To find out at which biaxial strain in the (100) plane the density of Mg2GeSnN4 (Pc) equals 4.783 g/cm³ to within 0.007 g/cm³, a series of PET-MAD-S 1.6+D3(BJ) calculations was run in UPET 0.3.1. Only the settings -0.75, 0, +0.75 and +1.5 % were available for the runs.

At 0 %, the first calculation gives 4.827 g/cm³. Physics gives a clear hint here: stretching a crystal usually lowers its density. With the value too high, the next setting to try was +1.5 %, and it produced 4.735 g/cm³. Drawing a straight line through the last two results, the target would be reached at about +0.72 %. The closest setting available is +0.75 %, and it gives 4.781 g/cm³. Since this result lies within the tolerance, the search was complete after three runs.

For reference, every run from this search is collected in the following table, in the order they were made.

```
strain (%)  density (g/cm³)
0                     4.827
1.5                   4.735
0.75                  4.781
```